## Crystals that contain arsenic: selection by band gap

Calculations with PBE0@PBE in GPAW are made for one candidate at a time to find which of 12 crystals that contain arsenic has a band gap of 7.1 eV to within 0.2 eV. Structures used here come from an earlier relaxation with PBEsol. The mean atomic mass is already known for all candidates and is listed as follows.

| candidate | mean atomic mass (u) |
|---|---|
| AlGaSbAs (R3m) | 73 |
| Al2GaSbAs2 (I-4m2) | 66 |
| LiMgAs (half-Heusler) | 35 |
| NaAsCO (R3m) | 31 |
| LuGaAsP (Pmm2) | 88 |
| AlGa2AsP2 (P3m1) | 51 |
| Al3Ga3AsP5 (Cm) | 43 |
| BaSrAs4O12 (P2/m) | 40 |
| AgAsF4 (Pmn2_1) | 43 |
| AlAsO4 (I-4) | 28 |
| NaAsF6 (R-3) | 26 |
| Al8Sb4AsP3 (R3m) | 54 |

In earlier results for crystals that contain arsenic, mean atomic masses and band gaps mostly moved in opposite directions: a higher mean atomic mass, a smaller band gap. This trend guides the selection here.

1. The search begins with AlGa2AsP2, for which the result is 2.6 eV.
2. This is too low, so a crystal with a lower mean atomic mass is next: NaAsF6, with 26 u. It gives 8.6 eV.
3. Fitting a straight line to the last two results gives a mean atomic mass near 32 u. NaAsCO, with 31 u, is closest among those left and returns 4.3 eV.
4. By a linear estimate the target corresponds to a mean atomic mass of about 28 u. The nearest remaining candidate, AlAsO4 (28 u), gives 7.2 eV.

That matches the target of 7.1 eV, so this crystal is the one sought. The search is complete after four runs.